### C (diamond): biaxial strain in the (001) plane required for a given density

Task: find the biaxial strain in the (001) plane that brings the density of C (diamond) to 3.333 g/cm³ (tolerance 0.010 g/cm³). Method: PBE, program: SIESTA. Admissible settings: 0, +1.2, +2.4 and +3.6 %. No intermediate values can be computed.

A first calculation at 0 % returns 3.436 g/cm³. The current result is too high. It is known that stretching a crystal usually lowers its density. The search therefore moves to +1.2 %, which yields 3.365 g/cm³. Right direction, too short a step. The next run, at +3.6 %, gives 3.229 g/cm³. The target lies between the results at +1.2 % and +3.6 %, so the next run is at +2.4 %, between the two. It gives 3.296 g/cm³. The search ends without a match. The neighbouring settings +1.2 % and +2.4 % give results on either side of 3.333 g/cm³, and both lie outside the tolerance. The nearer of the two is +1.2 % (3.365 g/cm³). Linear interpolation places the target at about +1.8 %.